The goal is an elastic constant C13 of 147.24 GPa, within 9.00 GPa, among 12 crystals of space group P4/mmm. Each candidate is calculated in turn, using PBEsol in VASP 6.6.1. Below, each candidate is listed with its formation energy from earlier calculations.

| candidate | formation energy (eV/atom) |
|---|---|
| CsNaNb2O6 | -2.48 |
| AlFe3Co2 | -0.10 |
| NbRu2Mo | -0.01 |
| NaLaTi2O6 | -3.17 |
| Rb2PdBr4 | -1.30 |
| CuRu3 | 0.24 |
| NbZn | -0.09 |
| NaPbO2 | -1.23 |
| TaNbTl2O6 | -2.19 |
| Nb5WMo4 | -0.12 |
| InCu2Au | -0.06 |
| CsN3 | -0.25 |

Guiding the search is a trend seen earlier in crystals of space group P4/mmm, whose members with a higher formation energy mostly show a higher elastic constant C13.

First up is Rb2PdBr4: 7.35 GPa.

With the result too low, we turn to NbRu2Mo, which has a higher formation energy (-0.01 eV/atom). Result: 255.86 GPa.

A linear estimate based on the last two results gives a formation energy of about -0.57 eV/atom. Of the remaining crystals, CsN3 is closest at -0.25 eV/atom, and its result is 10.93 GPa.

A straight line through the last two results puts the target at a formation energy of about -0.12 eV/atom. Of the candidates left, Nb5WMo4 comes nearest with -0.12 eV/atom, and it gives 150.27 GPa.

With this result, the crystal that was looked for is found after four runs.